The aim is to find the biaxial strain in the (0001) plane that brings the density of TiSnTeS3 (P3m1) to 4.74 g/cm³ within 0.01 g/cm³, using PBE+D3(BJ) calculations performed in VASP. The available runs are restricted to the settings -0.5, 0, +0.5 and +1 %.

The first run, at 0 %, gives 4.81 g/cm³.

As the current value is too high and stretching a crystal usually lowers its density, the search moves to +1 %. The result there is 4.75 g/cm³.

With this result the target of 4.74 g/cm³ is met within the tolerance, and the search ends.